Finding the pressure at which Co4Ni3Cu (Pmmm) reaches the wanted volume per atom

For Co4Ni3Cu (Pmmm), I look for the pressure at which the volume per atom comes to 10.00 Å³, within 0.01 Å³, using LDA in VASP. I can run the calculations at 0, 2, 4 and 6 GPa and at no other settings.

At 2 GPa, the first run comes out at 10.07 Å³. So far the value comes out too high. I choose 6 GPa next because pressure lowers the volume per atom, and it gives 9.92 Å³. From the last two runs, a linear estimate gives about 3.9 GPa. The nearest available setting is 4 GPa, and there I get 10.00 Å³. This lies within the tolerance, so I stop the search.